**Screening of crystals of space group Cm that contain arsenic for a target bulk modulus**

From 15 crystals of space group Cm that contain arsenic, a crystal with a bulk modulus of 68.63 GPa, within 2.00 GPa, was sought. Each candidate was calculated individually with PET-OMat-S in UPET. Previously calculated values of the volume per atom for the candidates are summarised below.

```
candidate      volume per atom (Å³)
AlIn6Sb2As5                    30.5
AlInTlAs3                      28.1
In2B3Sb3As2                    21.2
Al2InB3Sb3As3                  22.0
Al4In2As5P                     24.8
Al3Ga2InAsP5                   22.2
Ba4Zn2Bi2AsP                   34.7
Al5As3P2                       22.4
AlGa3InAs4P                    24.2
Al3Ga2InAs2P4                  22.6
Al5InSb4As2                    28.8
Ga2BSbAs2                      21.9
Al2InB3SbAs5                   20.3
Cs4Sb3AsP2                     45.8
Al5As2P3                       21.9
```

Among crystals of space group Cm that contain arsenic, earlier results showed that the bulk modulus was mostly lower where the volume per atom was larger, and candidates were chosen accordingly.

1. The initial candidate, Al2InB3SbAs5, gave a bulk modulus of 75.40 GPa.
2. The value was above the target. A crystal with a larger volume per atom, Al3Ga2InAs2P4 at 22.6 Å³, was calculated next and yielded 69.87 GPa.

This crystal was therefore the one sought, and the search ended.